For YNb6Sn6 (P6/mmm), we search for the share of Nb replaced by V that brings the lattice parameter c to 9.57 Å, within 0.02 Å. Each run uses r2SCAN in VASP 6.6.1. The available runs use 0, 16.7, 66.7, 83.3 and 100 %, and nothing lies in between.

We start at 16.7 % and obtain 9.52 Å. Too low, and with only one run we cannot yet choose a direction. At 66.7 %, the second run yields 9.36 Å. A straight line through the last two runs reaches the target at about 1 %. The nearest available setting is 0 %, and it gives 9.58 Å. This lies within the tolerance, so the search stops after three runs.